Screening crystals that contain silicon for a target electronic permittivity

Among 10 crystals that contain silicon, I looked for one with an electronic permittivity of 2.50 within 0.20, calculating the electronic permittivity with PBEsol in the unnamed code for one candidate at a time. Table 1 lists the minimum direct gap of each candidate, taken from earlier calculations.

```
candidate    structure  minimum direct gap (eV)
ZrSi7C8             Pm                    1.728
Si4SnC5            I-4                    2.061
GeSiC2            P3m1                    3.689
SiO2             I-42d                    5.814
SiC        zinc blende                    4.454
ZnAg2SiS4       Pmn2_1                    1.326
Si5GeN8             Pm                    4.139
Sr2HfSiO6        Fm-3m                    4.292
ZrHfSi2O8           Cm                    4.519
Si3GeO8           C2/m                    3.863
```

I chose candidates using a trend seen in earlier results for crystals that contain silicon: those with a larger minimum direct gap mostly have a lower electronic permittivity.

I began with Si5GeN8 and found an electronic permittivity of 4.44.

That is too high. Moving to a larger minimum direct gap, I calculated SiO2, whose minimum direct gap is 5.814 eV, and found 2.24.

Since the result is below the target, the next candidate was ZrHfSi2O8, with a smaller minimum direct gap of 4.519 eV. This gave 3.85.

After three runs, the search ends without a match. The results so far, together with the rule that guided the search, place the wanted crystal at a minimum direct gap between 4.519 eV and 5.814 eV, yet none of the untried candidates falls in that interval. The closest value I obtained was 2.24, for SiO2.